Among 14 crystals that contain antimony, the search is for one with a Debye temperature of 227 K within 7 K, using PET-OMat-S calculations in UPET, one candidate at a time.

The table below lists the mean nearest-neighbour distance for each candidate, taken from earlier calculations.

```
candidate,structure,mean nearest-neighbour distance (Å)
PdBiSb,P-1,2.81
AlIn5Sb3As3,P3m1,2.70
Ga3InSbAs3,Amm2,2.57
Mg6Sb3As,R-3m,2.75
Ga3In2Sb4As,Cm,2.65
Ga2BSbAs2,P3m1,2.32
FeCo6Sb,P4/mmm,2.49
In4SbAsP2,Amm2,2.64
Sr2VSbO6,Amm2,2.02
FeHgSb2,P-3m1,2.69
Ga5Sb4As,Cm,2.61
CuRhSbAs,P3m1,2.59
AgSbS2,R3m,2.59
Al2SbAs,R3m,2.54
```

In earlier results for crystals that contain antimony, the Debye temperature is mostly lower where the mean nearest-neighbour distance is larger. This is used to choose the next candidate.

For FeCo6Sb, the first candidate, the Debye temperature comes out as 402 K. The value lies above the target, so the search turns to a larger mean nearest-neighbour distance and takes PdBiSb, at 2.81 Å. This gives 145 K. According to a straight line through the last two points, a mean nearest-neighbour distance of about 2.71 Å should meet the target. The closest remaining choice, AlIn5Sb3As3 at 2.70 Å, gives 208 K. Since the result is below the target, the next candidate has a smaller mean nearest-neighbour distance. The choice is Ga3In2Sb4As (2.65 Å), which gives 224 K. Thus the crystal being looked for is found after four runs.